To find the pressure at which SnSiO4 (Pmmm) attains a lattice parameter b of 6.2615 Å, within 0.0070 Å, we performed a series of rigid-ion Morse calculations with LAMMPS 22 Jul 2025. Since runs are possible only at 0, 5, 10 and 20 GPa, the answer is restricted to these values.

The first calculation, at 0 GPa, gives 6.3361 Å. It is known that pressure usually shortens the lattice parameters. As the current result was too high, this pointed to 5 GPa as the next setting, and the run there gave 6.2950 Å. Drawing a straight line through the last two points suggests that the target is reached at roughly 9.1 GPa. At the nearest available setting, 10 GPa, the calculation yields 6.2572 Å. This is close enough to the target of 6.2615 Å to fall within the tolerance, which ended the search.